Determination of the biaxial strain in the (001) plane that sets the mean nearest-neighbour distance of ScInN2 (C2/m)

Question: at which biaxial strain in the (001) plane does the mean nearest-neighbour distance of ScInN2 (C2/m) reach 2.2840 Å, within 0.0010 Å? Calculations with MACE-MPA-0 in MACE are used to answer it. The available settings are restricted to 0, +0.75, +1.5 and +2.25 %.

At +0.75 %, the first calculation yields 2.2779 Å.

With the result too low, the search turns to the side indicated by physics: stretching a crystal usually moves its atoms apart. Accordingly, +2.25 % is run next and returns 2.2911 Å.

The last two runs define a straight line that meets the target at about +1.44 %. At +1.5 %, the nearest setting available, the result is 2.2845 Å.

With this result inside the tolerance of the target, the search is complete.